# A screen of crystals of space group P-4m2 for a chosen mean nearest-neighbour distance

To find a crystal among 11 crystals of space group P-4m2 with a mean nearest-neighbour distance of 2.68 Å to within 0.03 Å, sequential MACE-MPA-0+D3(BJ) calculations were carried out in MACE.

The following table contains the mean atomic mass of all candidates, which was known in advance.

```
candidate   mean atomic mass (u)
HfVO4                       48.9
InAgSe2                     95.2
NaTiCuN2                    32.5
LaTaO4                      64.0
YScN2                       40.5
Al2GaInSb4                  90.7
Mg2SeS                      39.9
ZrTiNi2Ge2                  67.0
CdCl2                       61.1
TaAlO4                      45.3
InAlSb2                     96.3
```

The selection relied on a trend observed earlier for crystals of space group P-4m2: where the mean atomic mass was higher, the mean nearest-neighbour distance was mostly larger as well.

The search started with ZrTiNi2Ge2 and obtained 2.46 Å.

As the result was too low, Al2GaInSb4 followed, with a higher mean atomic mass of 90.7 u. It gave 2.68 Å.

The search among crystals ended here, as this candidate matched the target within the tolerance.